### Finding a wanted ionisation energy among films with (111) faces

We search 8 films with (111) faces for one with an ionisation energy of 4.338 eV, within 0.100 eV. Each candidate is calculated in turn with PBEsol in CP2K. For each candidate the band gap is already known from earlier calculations:

<table>
<tr><th>candidate</th><th>crystal structure</th><th>film</th><th>band gap (eV)</th></tr>
<tr><td>SrF2(111)</td><td>fluorite</td><td>13.3 Å</td><td>6.516</td></tr>
<tr><td>CaCl2(111)</td><td>fluorite</td><td>3.8 Å</td><td>4.906</td></tr>
<tr><td>Ca2Si(111)</td><td>antifluorite</td><td>8.3 Å</td><td>0.844</td></tr>
<tr><td>Si(111)</td><td>diamond</td><td>15.7 Å, H-capped</td><td>0.955</td></tr>
<tr><td>Rb2PdCl6(111)</td><td>Fm-3m</td><td>5.7 Å</td><td>1.457</td></tr>
<tr><td>Ge(111)</td><td>diamond</td><td>13.1 Å, H-capped</td><td>0.313</td></tr>
<tr><td>Cu2O(111)</td><td>Pn-3m</td><td>9.8 Å</td><td>0.487</td></tr>
<tr><td>BaCl2(111)</td><td>fluorite</td><td>12.5 Å</td><td>5.250</td></tr>
</table>

Among films with (111) faces, a larger band gap has in earlier results mostly gone with a higher ionisation energy, and we use this to pick the next candidate. The search begins with Rb2PdCl6(111). Its calculated ionisation energy is 6.659 eV. Since the value is too high, we move to Ge(111), which has a smaller band gap (0.313 eV). The result is 4.408 eV. The search ends here, since this crystal is the one sought.